Searching crystals that contain cadmium for a given band gap

The aim is to find, among 10 crystals that contain cadmium, a crystal whose band gap is 3.04 eV, to within 0.07 eV. Candidates are calculated one after the other using HSE06 in VASP. Each crystal structure had first been relaxed with LDA, and these calculations build on that.

Below is the mean atomic mass of each candidate, known beforehand.

```
candidate	structure	mean atomic mass (u)
Mg2Zn3CdSe6	P31m	69.2
Cd4SeS3	P3m1	78.1
ZnCd3Te2Se2	Cmm2	102.0
Zn5CdS6	P3m1	52.6
Cd6Te2SeS3	P3m1	92.1
ZnCdSe2	P-4m2	83.9
Zn5CdS5O	P3m1	51.3
Zn2Cd2TeSe3	R3m	90.0
MgZn3Cd2O6	P3m1	45.1
ZnCdSeS	R3m	72.2
```

As a guide, earlier results show that crystals that contain cadmium with a higher mean atomic mass mostly have a smaller band gap.

A first calculation for ZnCd3Te2Se2 yields a band gap of 1.58 eV. Too low. Moving to a lower mean atomic mass, the next choice is Mg2Zn3CdSe6 (69.2 u), which yields 2.68 eV. The last two results, joined by a straight line, suggest a mean atomic mass of about 58.5 u. Next is therefore Zn5CdS6, at 52.6 u, the nearest remaining candidate, giving 3.02 eV. That matches 3.04 eV within the tolerance, so this crystal is the one sought, found after three runs.